The task is to find which of 12 crystals that contain caesium reaches a mean nearest-neighbour distance of 4.343 Å ±0.050 Å. Candidates are run one by one with PW91 in SIESTA. Candidates and their known mean atomic mass:

| candidate | structure | mean atomic mass (u) |
|---|---|---|
| CsBa2 | P6_3/mmc | 135.9 |
| Cs2AuPtH6 | Fm-3m | 66.4 |
| Cs2Ge2Br3Cl3 | P-4m2 | 75.7 |
| CsPbCl3 | cubic perovskite | 89.3 |
| CsF | rock salt | 76.0 |
| Cs2SrSiO4 | P-3m1 | 55.7 |
| Cs5RbBr6 | P2/m | 102.5 |
| Cs2S3 | Cmc2_1 | 72.4 |
| Cs2Sn2Br3Cl3 | Amm2 | 84.9 |
| CsKY2Cd2N4 | I-42m | 63.1 |
| CsHgCl3 | cubic perovskite | 88.0 |
| Cs2NaInF6 | Fm-3m | 51.8 |

Earlier results for crystals that contain caesium show that a higher mean atomic mass mostly goes with a larger mean nearest-neighbour distance, which guides the choice here.

I started with Cs2SrSiO4. Its mean nearest-neighbour distance comes out as 2.420 Å. Too low. A higher mean atomic mass should help, so the next candidate is CsBa2, with a mean atomic mass of 135.9 u. It gives 4.342 Å. That is the one, so no further candidates need to be checked.